### Matching a set elastic constant C44 within crystals with the Heusler structure

For 13 crystals with the Heusler structure, the question is which one has an elastic constant C44 of 84 GPa, give or take 4 GPa. The elastic constant C44 of each candidate is calculated in turn with PET-OMat-S in UPET. The table below lists the mean nearest-neighbour distance of each candidate, taken from earlier calculations.

| candidate | mean nearest-neighbour distance (Å) |
|---|---|
| Ta2InMo | 2.871 |
| KNa2As | 3.225 |
| TaCo2Ag | 2.613 |
| TiNi2Cu | 2.509 |
| Ni2CuAg | 2.549 |
| TaFeRu2 | 2.674 |
| MgZn2Ag | 2.787 |
| TiBeCo2 | 2.418 |
| KNa2Sb | 3.382 |
| Li2NdSm | 3.296 |
| KNa2P | 3.148 |
| TiZnNi2 | 2.540 |
| TaV2W | 2.706 |

Among crystals with the Heusler structure, a larger mean nearest-neighbour distance has mostly gone with a lower elastic constant C44 in earlier results, and the search uses this as a guide.

1. The search begins with TiBeCo2, which gives 101 GPa.
2. Since the value is above the target, a candidate with a larger mean nearest-neighbour distance is chosen: Ni2CuAg, at 2.549 Å. Its result is 84 GPa.

With this result, the search has found its crystal.